# MgCo6Ge6 (P6/mmm): adjusting share of Ge replaced by Si to reach a given lattice parameter a

At what share of Ge replaced by Si does the lattice parameter a of MgCo6Ge6 (P6/mmm) reach 4.91 Å, within 0.01 Å? We answer this with r2SCAN calculations in the unnamed code. The settings open to us are limited to 0, 33.3, 66.7, 83.3 and 100 %.

The run at 100 % comes out at 4.86 Å. Starting from an extreme setting gave a value below the target. That leaves only the settings on one side, and 83.3 % comes next, at 4.88 Å. Linearly, the target should lie near 58 %. The closest setting available is 66.7 %, and it gives 4.91 Å. At 66.7 % the result, 4.91 Å, meets the target. The search needed three runs.